Using GPAW 26.7.0 with GLLB-SC, we search for the strain along [001] under uniaxial stress at which the band gap of Al3InSb4 (Amm2) equals 1.270 eV within 0.008 eV. The crystal structures had been relaxed with PBE before these calculations were carried out. The set of available settings is limited to -1, 0, +1 and +2 %.

At 0 %, the first calculation gives 1.321 eV. Since the value is too high and one run cannot indicate the direction, we try +2 % next. This gives 1.204 eV. From a straight line through the two most recent points, the target lies near +0.9 %. At +1 %, the nearest available setting, the result is 1.266 eV. As this falls within the tolerance, we stop the search, having made three runs in total.